The question to be answered is at which pressure the lattice parameter c of CoPd (R-3m) reaches 12.631 Å, within 0.002 Å. It is answered by calculations with MEAM in LAMMPS 22 Jul 2025. The settings at which a calculation may be performed are restricted to 0, 3, 6, 9 and 12 GPa.

The first run, at 0 GPa, gives 12.659 Å.

The next setting is fixed by the observation that pressure usually shortens the lattice parameters. As the present value is too high, the run is made at 3 GPa. It gives 12.650 Å.

A straight-line estimate from the last two runs gives approximately 9.3 GPa. The nearest possible setting, 9 GPa, is taken, and a value of 12.630 Å results.

The target of 12.631 Å is thus met within the tolerance, and the search is complete after three runs.

All runs described above are listed below in the order in which they were carried out.

| pressure (GPa) | c (Å) |
|---|---|
| 0 | 12.659 |
| 3 | 12.650 |
| 9 | 12.630 |